We look for a crystal among 12 crystals that contain oxygen whose refractive index at 589 nm with excitons is 2.273, to within 0.020. Each candidate is calculated in turn, using HSE06+BSE in VASP. Before these calculations, all structures had been relaxed with HSE06. The following table gives the mean atomic mass of all candidates. These values were available before the search.

| candidate | structure | mean atomic mass (u) |
|---|---|---|
| ZrCdO3 | R-3 | 50.3 |
| MgZnO2 | P3m1 | 30.4 |
| Ca2ScTaO6 | Fm-3m | 40.2 |
| Ba2ZrTiO6 | P4mm | 51.0 |
| Li6PBrO5 | F-43m | 17.9 |
| SnO2 | P6_322 | 50.2 |
| SnO2 | P6_222 | 50.2 |
| LuGaO3 | cubic perovskite | 58.5 |
| ScAlO3 | R-3c | 24.0 |
| SiO2 | rutile | 20.0 |
| Ba2TaBiO6 | C2/m | 76.1 |
| ZnSiO3 | R-3 | 28.3 |

For crystals that contain oxygen, earlier results link the mean atomic mass and the refractive index at 589 nm with excitons. Where the mean atomic mass is higher, the refractive index at 589 nm with excitons is mostly higher. This guides the selection. We start with MgZnO2. The calculation gives 1.965. The target is higher than this result. A candidate with a higher mean atomic mass is therefore chosen. LuGaO3, at 58.5 u, gives 2.261. This crystal fulfils the target of 2.273. The search is complete.